## Search among antimony-doped crystals that contain tin for a specified change in volume per atom

We sought, among 8 antimony-doped crystals that contain tin, a crystal with a change in volume per atom of 0.472 %, within 0.090 %. The change in volume per atom was calculated for one candidate at a time with PBEsol in VASP 6.6.1.

The distance to the site's neighbours of each candidate, as known from earlier calculations, is listed in the table below.

```
candidate     crystal structure                      defect  mean distance to neighbours (Å)
SiSn                        R3m  Sb-doped, cell of 30 atoms                             2.71
Sr3Sn2O7                   Cmcm  Sb-doped, cell of 24 atoms                             2.06
Cu3Sn                  P6_3/mmc  Sb-doped, cell of 24 atoms                             2.75
HfSnO4                     Cmmm  Sb-doped, cell of 24 atoms                             2.10
NiCuAgSn                  F-43m  Sb-doped, cell of 32 atoms                             2.66
SnC                        R-3m  Sb-doped, cell of 28 atoms                             2.23
Mg4Si2GeSnN8                 P1  Sb-doped, cell of 32 atoms                             2.08
Ba2TiSnO6                 Fm-3m  Sb-doped, cell of 40 atoms                             2.04
```

For antimony-doped crystals that contain tin, earlier calculations indicate that the change in volume per atom is mostly smaller where the distance to the site's neighbours is larger. This relation informed the order in which candidates were examined.

The first calculation, for Sb-doped SiSn, yields a change in volume per atom of 0.771 %. This is too high, so a crystal with a larger distance to the site's neighbours was chosen next: Sb-doped Cu3Sn, with a distance to the site's neighbours of 2.75 Å. It gives 0.523 %. This crystal is therefore the one sought, and the search ends here.